Which of the sheets that contain nickel has the wanted electron affinity

The task is to find, among 9 sheets that contain nickel, one whose electron affinity is 5.37 eV to within 0.05 eV. Each candidate is calculated separately with PBEsol in VASP 6.6.1.

The table below lists the mean nearest-neighbour distance of every candidate, taken from earlier calculations.

```
candidate  mean nearest-neighbour distance (Å)
MnNiCl4                                   2.40
NiI2                                      2.68
CdNi2Br6                                  2.53
NiRuCl6                                   2.28
NiSnBr4                                   2.61
NiI2O8                                    1.82
CdNiCl4                                   2.42
MgNiBr3Cl                                 2.48
NiCl2O8                                   1.50
```

Earlier results for sheets that contain nickel show that those with a larger mean nearest-neighbour distance mostly have a smaller electron affinity. This guides the choice. The first candidate is CdNi2Br6, with an electron affinity of 5.22 eV. The result is below the target. We therefore turn to a crystal with a smaller mean nearest-neighbour distance, namely MgNiBr3Cl (2.48 Å), and obtain 5.36 eV. This crystal meets the target of 5.37 eV within the tolerance, so it is the one we wanted.